This record addresses the following question: which of 9 crystals that contain phosphorus has a band gap of 1.17 eV, within 0.08 eV? The band gap is calculated for one candidate at a time with r2SCAN in Quantum ESPRESSO. All calculations start from structures previously relaxed with PBE.

Listed below is the mean atomic mass of each candidate, which is known beforehand.

```
candidate,structure,mean atomic mass (u)
K4ZnP2,R-3m,40.5
Mg2PBr,P3m1,39.9
Li2AuP,Cmcm,60.5
B3PN2,Imm2,15.2
NbP,zinc blende,61.9
Na2AuP,Cmcm,68.5
MgSiP2,Pna2_1,28.6
KAg2PS4,I-42m,51.8
K2AuP,Cmcm,76.5
```

Among crystals that contain phosphorus, a higher mean atomic mass has mostly gone with a smaller band gap in earlier results, and the search uses this as a guide.

The first calculation, for Mg2PBr, yields 2.38 eV.

To bring the result down, a crystal with a higher mean atomic mass is chosen, namely Na2AuP at 68.5 u, and it yields 0.54 eV.

On a straight line through the last two points, the target corresponds to a mean atomic mass of approximately 58.7 u. The nearest remaining crystal, Li2AuP (60.5 u), gives 0.00 eV.

The result for Li2AuP does not follow the rule of thumb and lies further from the target. The mean atomic mass alone is thus an incomplete guide. Since the result is below target, K4ZnP2 is chosen for its lower mean atomic mass of 40.5 u. It gives 1.23 eV.

This value lies within the tolerance, which identifies the crystal sought. The search stops after four runs.